WSiO5 (I4mm): vary pressure until the minimum direct gap is 1.85 eV (tolerance 0.02 eV). Calculated with PBEsol using GPAW. Runs are available only at 0, 5, 10, 15 and 20 GPa.

The first calculation, at 0 GPa, gives 1.73 eV. Result of the first run is below the target. That run already sat at the limit of the range, so the search can only move one way. 10 GPa gives 1.88 eV. Since the target falls between 0 GPa and 10 GPa, the next run is at 5 GPa. It gives 1.80 eV. Between 5 GPa and 10 GPa, which are neighbours among the available settings, the result passes 1.85 eV, but neither run is within tolerance. Best available: 10 GPa, 1.88 eV. Estimated crossing by linear interpolation: about 8.1 GPa.

All runs described above, in the order they were made:

```
pressure (GPa)	minimum direct gap (eV)
0	1.73
10	1.88
5	1.80
```